## Selecting a crystal by its estimated Vickers hardness from among crystals of space group R3m that contain antimony

The task is to find, among 9 crystals of space group R3m that contain antimony, a crystal with an estimated Vickers hardness of 4.3 GPa, within 0.1 GPa. Candidates are calculated one after another with PET-OMat-S in UPET.

For each candidate, the bulk modulus has already been calculated. These values are collected in the following table.

| candidate | bulk modulus (GPa) |
|---|---|
| Al3Ga4Sb7 | 47 |
| AlGa4Sb3As2 | 49 |
| Ga5Sb4P | 48 |
| Ga4SbAsP2 | 59 |
| Al4InSb5 | 45 |
| Ga4B3Sb7 | 58 |
| In8SbAs2P5 | 51 |
| Ga7Sb6P | 46 |
| Al3InSb3As | 49 |

Earlier results for crystals of space group R3m that contain antimony show that those with a higher bulk modulus mostly have a higher estimated Vickers hardness. This guides the choice of the next candidate.

The first candidate is Ga4SbAsP2, and its estimated Vickers hardness comes out as 5.5 GPa. Since the value lies above the target, Ga5Sb4P follows, with its lower bulk modulus of 48 GPa. It yields 4.5 GPa. According to a straight line through the last two points, the target lies at a bulk modulus of about 46 GPa. The remaining candidate closest to this is Ga7Sb6P (46 GPa), giving 4.4 GPa. With this value the target of 4.3 GPa is met within the tolerance, and this crystal is taken as the one sought.